This search looks for the strain along [100] under uniaxial stress giving WMo3 (P2/m) a Fermi velocity of 6.970 ×10⁵ m/s, with a tolerance of 0.020 ×10⁵ m/s. Each run is a PBEsol calculation in Elk 10.4.9. Only 0, +1.5, +3 and +4.5 % are on offer as run settings.

We begin at 0 %, which gives 7.201 ×10⁵ m/s. Value too high on the first run, at the limit of the range. With only one side left to try, +3 % is the obvious next step. It returns 6.973 ×10⁵ m/s. Inside the tolerance, so no further runs are needed. Two runs in all.